# Picking a crystal from crystals that contain molybdenum by its density of states near the Fermi level

Which of 11 crystals that contain molybdenum had a density of states near the Fermi level of 0.096 states/eV per atom, within 0.020 states/eV per atom? To find out, we calculated the density of states near the Fermi level of one candidate at a time, using LDA in Quantum ESPRESSO. Earlier calculations had given us the volume per atom for each candidate. The table below lists them.

```
candidate	volume per atom (Å³)
ZrMoN2 (P-3m1)	10.639
MoP (Pnma)	13.957
MoO2 (P4_2/mnm)	10.584
PtMo (Pmma)	14.589
TiMoN2 (Pmm2)	9.411
Pt5Mo (Cm)	14.731
WMoC2 (P-3m1)	10.156
MoAs (I4_1md)	15.656
WMo2 (P-3m1)	15.171
NbMo (Cmm2)	15.973
NbW2Mo3 (C2/m)	15.470
```

Our choice was guided by earlier results for crystals that contain molybdenum. In those, a larger volume per atom had mostly come with a higher density of states near the Fermi level. We began with MoP and obtained a density of states near the Fermi level of 0.501 states/eV per atom. Too high. We moved to a crystal with a smaller volume per atom and chose TiMoN2, at 9.411 Å³. Its result was 0.086 states/eV per atom. That was close enough, and we had found the crystal we were after.